I ran PBE in GPAW 26.7.0 to find the biaxial strain in its plane at which Hf3TeSe5 (single layer) reaches an electron affinity of 4.88 eV. The tolerance was 0.01 eV. Any run would have to use one of -1.2, 0, +1.2 and +2.4 %.

I started at +1.2 %. That gives 4.85 eV.

That is too low. One run doesn't show which way to go, so I made a second one at +2.4 %. It gives 4.82 eV.

Drawing a straight line through the last two points puts the target near 0.0 %. The nearest setting I can use is 0 %. It gives 4.88 eV.

This is close enough to 4.88 eV. The search ends after three runs.